**Searching crystals that contain sulfur for a given density**

Our target is a density of 3.14 g/cm³, within 0.20 g/cm³, among 14 crystals that contain sulfur. The density is calculated one crystal at a time with BLYP+D3(BJ) in VASP 6.6.1.

The table below gives the mean atomic mass of each candidate, which is known beforehand.

```
candidate,mean atomic mass (u)
MoS2 (P-3m1),53.4
PbS (R3m),119.6
MgS (rock salt),28.2
BiS (CsCl type),120.5
CdS (rock salt),72.2
CdS (zinc blende),72.2
MgS (zinc blende),28.2
NaLiZnS2 (P3m1),31.9
BaS (rock salt),84.7
MoS2 (R3m),53.4
MnS (rock salt),43.5
ZnS (zinc blende),48.7
ZnS (P6_3mc),48.7
ZnS (wurtzite),48.7
```

Earlier results for crystals that contain sulfur show that those with a higher mean atomic mass mostly have a higher density. We use this to guide the choice.

The first candidate is ZnS (P6_3mc), and its density comes out as 4.14 g/cm³. Above the target, so we choose NaLiZnS2, whose mean atomic mass of 31.9 u is lower, and obtain 3.10 g/cm³. That is within the tolerance, so the search is over.